The task is to find, among 13 crystals of space group Pm-3m, a crystal with a Young's modulus of 59.83 GPa, give or take 10.00 GPa. Calculations with GFN1-xTB, carried out in tblite 0.8.0, are made for one candidate after another.

The mean nearest-neighbour distance of every candidate is already known from earlier calculations, as the following table shows.

```
candidate  mean nearest-neighbour distance (Å)
SiGe3C4                                   2.17
B4P3N                                     2.11
Ti4C3N                                    2.13
Ag4BrCl3                                  2.83
Ag4Br3Cl                                  2.90
ScGa3N4                                   2.14
HfV3C4                                    2.13
ZrV3C4                                    2.13
Al4AsP3                                   2.57
V4C3N                                     2.05
Cu3AgBr4                                  2.77
Cu4Br3Cl                                  2.67
TiGa3N4                                   2.15
```

Earlier results for crystals of space group Pm-3m show that those with a larger mean nearest-neighbour distance mostly have a lower Young's modulus. This trend guides the choice of which candidate to try next.

For the first candidate, Cu3AgBr4, the Young's modulus is found to be 47.77 GPa. Being below the target, the result points toward a smaller mean nearest-neighbour distance, so we calculate Cu4Br3Cl (2.67 Å) and find 62.27 GPa. Because this result meets the target of 59.83 GPa within the tolerance, this crystal is the one the search was after.